Finding the pressure at which Ga2O3 (Ia-3) attains a chosen minimum direct gap

I sought the pressure at which the minimum direct gap of Ga2O3 (Ia-3) reaches 2.49 eV within 0.04 eV, using LDA calculations in SIESTA 5.4.2. All calculations start from structures that I relaxed previously with PBE. Calculations can be carried out only at the following settings: 0, 5, 10 and 20 GPa.

I started the search at 0 GPa, which gave 2.24 eV. My first run, at an end of the range of settings, fell short of the target. With every remaining setting on one side of it, I continued with 5 GPa and obtained 2.46 eV. The result agrees with the target within the tolerance, and the search was complete after two runs.